The aim is to find the share of Hf replaced by Zr at which the lattice parameter c of HfS2 (CdI2 type) reaches 5.8202 Å, within 0.0008 Å. This is determined with rev-vdW-DF2 calculations in VASP. Runs are available at 0, 33.3, 66.7 and 100 % and at no intermediate or further settings.

At 0 %, the first calculation gives 5.8247 Å. The first run used a setting at one end of the available range, and the result was too high. Only settings on one side are therefore left, and 66.7 % was run next. It gave 5.8143 Å. A straight line through the last two runs reaches the target at about 29 %. The nearest available setting is 33.3 %, which gives 5.8197 Å. This is within the tolerance, so the search ends after three runs.

The table below records each of the runs described above in the sequence in which they were carried out.

```
share replaced (%),c (Å)
0,5.8247
66.7,5.8143
33.3,5.8197
```